Among 8 crystals that contain lithium, the aim is one with a longitudinal speed of sound of 4.47 km/s, give or take 0.05 km/s. The longitudinal speed of sound is calculated with PET-MAD-S 1.6 in UPET for one candidate after another.

Previous calculations supply the mean nearest-neighbour distance for all of the candidates, collected here.

| candidate | mean nearest-neighbour distance (Å) |
|---|---|
| LiAgCl2 (Pmmn) | 2.5913 |
| NaLiGa2Te4 (P-42c) | 2.7019 |
| LiIn2Ru (Heusler) | 2.8000 |
| Ba4LiAuPt2As4 (Imm2) | 2.8402 |
| Na2LiSb3S6 (P2/m) | 2.6516 |
| LiPb (CsCl type) | 3.0702 |
| Li2MgPb (P6_3/mmc) | 2.8543 |
| LiScSn (half-Heusler) | 2.7322 |

Earlier results for crystals that contain lithium show that those with a larger mean nearest-neighbour distance mostly have a lower longitudinal speed of sound, which helps guide the choice. First up is Na2LiSb3S6, with a result of 5.10 km/s. Too high, then. Next is LiScSn, whose mean nearest-neighbour distance of 2.7322 Å is larger, and it yields 4.44 km/s. This crystal fits, and the search ends here.